Share of Cd replaced by Ba as a means to set the volume per atom of CdF2 (fluorite)

At which share of Cd replaced by Ba does the volume per atom of CdF2 (fluorite) come to 16.17 Å³, within 0.30 Å³? This is answered with PBEsol in Quantum ESPRESSO. Values can be obtained at 0, 25, 50, 75 and 100 %, but not in between.

Starting at 0 %, the value is 13.07 Å³. The opening run used the extreme setting at one end. Its result was too low. So the search moves inward to 50 %. This gives 16.10 Å³. This lies close enough to the target of 16.17 Å³. The search stops after two runs.